The task is to find, among 8 crystals of space group Cm, one whose band gap is 2.9 eV, within 0.1 eV. Candidates are calculated one after another with r2SCAN in VASP 6.6.1. Structural relaxation was done beforehand, with PBEsol. The mean atomic masses of all candidates are available beforehand and listed here:

```
candidate      mean atomic mass (u)
Mg6TeSe2S3                    43.96
Ga2InN3                       49.38
ScIn3N4                       55.68
CoNiPt2Ir4Si8                 93.83
In4NiAg6Au                   113.51
ZnCdHg2Te4                   136.17
Al4Ga2Sb3As3                  69.79
Nb3SbO10                      40.03
```

We choose candidates with one rule in mind: in earlier results for crystals of space group Cm, those with a higher mean atomic mass mostly had a smaller band gap. The first candidate is Al4Ga2Sb3As3, with a band gap of 0.8 eV. Because the result is too low, Mg6TeSe2S3 is calculated next. Its mean atomic mass of 43.96 u is lower, and it yields 2.6 eV. The result is below the target, which points to a crystal with a lower mean atomic mass. For Nb3SbO10, with a mean atomic mass of 40.03 u, the value obtained is 2.9 eV. The result is close enough to 2.9 eV, so we have found the crystal we were after.